We're looking among 9 crystals that contain lanthanum for one with a Young's modulus of 84 GPa, to within 1 GPa. We work through them one by one, using rev-vdW-DF2 in CP2K.

The table below collects the mean nearest-neighbour distance of the candidates, as found in earlier calculations.

```
candidate	mean nearest-neighbour distance (Å)
La4Se3S (Pm-3m)	3.02
LaPb3 (Cu3Au type)	3.54
LaZn (CsCl type)	3.26
LaSnPb2 (P4/mmm)	3.50
LaSn3 (Cu3Au type)	3.45
LaSn2Pb (P4/mmm)	3.48
LaIn3 (Cu3Au type)	3.38
LaH2 (fluorite)	2.44
LaPd3 (Cu3Au type)	2.99
```

In crystals that contain lanthanum, the trend from earlier results is that the Young's modulus is mostly lower where the mean nearest-neighbour distance is larger. We'll let that guide the choice.

We start with LaZn, and its Young's modulus comes out at 66 GPa. Too low. Next is LaPd3, whose mean nearest-neighbour distance is smaller at 2.99 Å, and it gives 128 GPa. The value being too high, the search turns to La4Se3S, which has a larger mean nearest-neighbour distance (3.02 Å). Its calculated value is 84 GPa. That's within the tolerance of the target, so we have found our crystal.